Density of Si (diamond) as a function of share of Si replaced by Ge

The aim is to find the share of Si replaced by Ge for which Si (diamond) has a density of 2.274 g/cm³, with a tolerance of 0.100 g/cm³. Each run is a calculation with PET-OMat-S in UPET. Calculations are available only at the following settings: 0, 25, 62.5, 87.5 and 100 %.

The search begins with a run at 87.5 %. The result is 4.755 g/cm³. The result is above the target. A single run does not tell us the direction, so a second one follows at 25 %, giving 3.083 g/cm³. That moved in the right direction but fell short, so we go on to 0 % and get 2.284 g/cm³. With this result the target of 2.274 g/cm³ is met, and the search ends.